### Searching among crystals of four elements for a wanted formation energy

The question here was which of the 13 crystals of four elements reaches a formation energy of -2.27 eV/atom to within 0.09 eV/atom. I used SevenNet-l3i5 in SevenNet and calculated the candidates one after the other. For each candidate, the volume per atom is known from earlier calculations, as shown in the following table.

<table>
<tr><th>candidate</th><th>structure</th><th>volume per atom (Å³)</th></tr>
<tr><td>Zn2Al3GaO8</td><td>Cm</td><td>10.36</td></tr>
<tr><td>TiTaAl5Co</td><td>P4/mmm</td><td>15.20</td></tr>
<tr><td>Sc2GeTe2Se2</td><td>Imm2</td><td>26.68</td></tr>
<tr><td>HfSiSn2O8</td><td>P2/m</td><td>11.42</td></tr>
<tr><td>Li4Al3GaO8</td><td>P1</td><td>10.64</td></tr>
<tr><td>Y2Sc3AlN6</td><td>P3m1</td><td>12.10</td></tr>
<tr><td>Mn2AgAuAs2</td><td>P-4m2</td><td>17.58</td></tr>
<tr><td>SiGeSn2O8</td><td>Pm</td><td>10.65</td></tr>
<tr><td>CoCuAu2Sn4</td><td>P2/m</td><td>20.68</td></tr>
<tr><td>Sc2AlGaN4</td><td>Cm</td><td>10.49</td></tr>
<tr><td>Sr2ZrRuO6</td><td>Pmna</td><td>13.50</td></tr>
<tr><td>Ca4MgGe4Pb3</td><td>P-43m</td><td>28.51</td></tr>
<tr><td>CoNiIrSi6</td><td>Imm2</td><td>13.85</td></tr>
</table>

Since earlier results for crystals of four elements show that a larger volume per atom mostly means a higher formation energy, I used the volume per atom to decide where to look next. I began the search with SiGeSn2O8 and obtained -1.78 eV/atom. The value was too high. I therefore picked Zn2Al3GaO8, with a smaller volume per atom of 10.36 Å³, and got -2.26 eV/atom. That meets the target of -2.27 eV/atom within the tolerance, so this is the crystal I wanted, found after two runs.